### Search over share of Sb replaced by Bi for a set density of states near the Fermi level in V3Sb2 (R-3m)

The target is a density of states near the Fermi level of 0.906 states/eV per atom for V3Sb2 (R-3m), with a tolerance of 0.001 states/eV per atom. The setting varied is share of Sb replaced by Bi. Each run is an LDA calculation in CP2K. Calculations can be run at 0, 25, 50, 75 and 100 % and at no other settings.

The search starts at 0 %. The result there is 0.778 states/eV per atom. An extreme setting was tried first. The value it gave was too low. Only one direction is left open. With 50 %, the value is 0.903 states/eV per atom. The last change moved the value the right way. Going further, to 100 %, gives 0.909 states/eV per atom. The last two points, joined by a straight line, meet the target at about 75 %. The closest setting on offer is 75 %. There the value is 0.908 states/eV per atom. Between 50 % and 75 % there is no further setting. The target of 0.906 states/eV per atom lies between their two results. Each misses it by more than the tolerance. The closer is 75 %, giving 0.908 states/eV per atom. A linear estimate places the target near 65 %.